## Using biaxial strain in the (0001) plane to adjust the in-plane stress of MgZn2HgS4 (P3m1)

The question is this. At which biaxial strain in the (0001) plane does the in-plane stress of MgZn2HgS4 (P3m1) reach -1.3 GPa, within 0.3 GPa? We answer it with calculations using PBE in VASP 6.6.1. The choice is restricted. Runs are possible at -2.4, -1.2, +1.2 and +2.4 %, and not at values in between.

The search begins at +1.2 %, and this run gives 1.2 GPa. Here the result is too high. Since more stretching needs more tensile stress, we can tell where to look rather than guess. The next run uses -2.4 %, and it yields -2.7 GPa. The last two runs define a straight line. It meets the target at about -1.1 %, so we take the nearest setting, -1.2 %. The result is -1.3 GPa. The result lies within the tolerance, so no further runs are needed.